Target: a density of 6.813 g/cm³, with a tolerance of 0.400 g/cm³, from a pool of 15 crystals that contain tantalum. We calculate candidates one by one with vdW-DF-C09 in SIESTA 5.4.2. Here is the mean atomic mass of every candidate, which we know beforehand.

```
candidate    structure  mean atomic mass (u)
TaNbP2           P-6m2                 83.95
TaCuO3            R-3c                 58.50
Ca3TaBiO7         I4mm                 51.85
TaPt2SnTe8        P2/m                142.55
Sr2TiTaO6       P4/mmm                 50.01
TaAlRu2         P4/mmm                102.52
TiTa             P-6m2                114.41
Na2TaNbO6           R3                 41.58
TaSe2         P6_3/mmc                112.96
TaVO5              P-1                 44.56
Ba2TaAlO6        Fm-3m                 57.86
TaIr3       Cu3Au type                189.40
TaNb2PO10           Pm                 39.84
MgTa3            Pm-3n                141.79
Ta3Sn            Pm-3n                165.39
```

We can use what is known for crystals that contain tantalum. In earlier results, those with a higher mean atomic mass mostly had a higher density, so that is how we pick.

Starting with TaCuO3, we get 8.823 g/cm³.

Too high, which points to a lower mean atomic mass. TaNb2PO10, at 39.84 u, gives 5.085 g/cm³.

A linear estimate through the last two points suggests a mean atomic mass near 48.47 u. Sr2TiTaO6, with 50.01 u, is the nearest candidate left, and it gives 6.633 g/cm³.

The search stops with this crystal, since it is the one we were looking for.